### Selecting from crystals of space group P-3m1 by minimum direct gap

Of 9 crystals of space group P-3m1, which reaches a minimum direct gap of 3.52 eV (tolerance 0.10 eV)? Each candidate is calculated in turn with HSE06@PBE in GPAW 26.7.0. Structures: relaxed with PBE before these calculations. Listed below, the mean atomic mass of every candidate, known beforehand.

| candidate | mean atomic mass (u) |
|---|---|
| SiCO4 | 17.35 |
| AlGaAg2O4 | 47.06 |
| Sr3Zr2HfO9 | 51.19 |
| Cs3Ta2NbO9 | 66.50 |
| RbAu3Se2 | 139.05 |
| AlGa2InO6 | 37.72 |
| SrMg2As2 | 57.21 |
| CaCd2P2 | 65.37 |
| Sr3Nb2CdO9 | 47.00 |

The choice of candidate relies on earlier results for crystals of space group P-3m1, in which a higher mean atomic mass mostly came with a smaller minimum direct gap. Run 1: Cs3Ta2NbO9. Result 3.35 eV. A lower mean atomic mass should raise the result. Candidate SrMg2As2 (57.21 u) gives 2.19 eV. SrMg2As2 does not follow the rule of thumb: its result is further from the target. Other factors besides the mean atomic mass play a part. Being below the target, this result points to a crystal with a lower mean atomic mass. SiCO4, whose mean atomic mass is 17.35 u, gives 3.72 eV. The result is too high. The next candidate is AlGa2InO6, with a higher mean atomic mass of 37.72 u. It gives 3.57 eV. This crystal is the one sought. Search complete.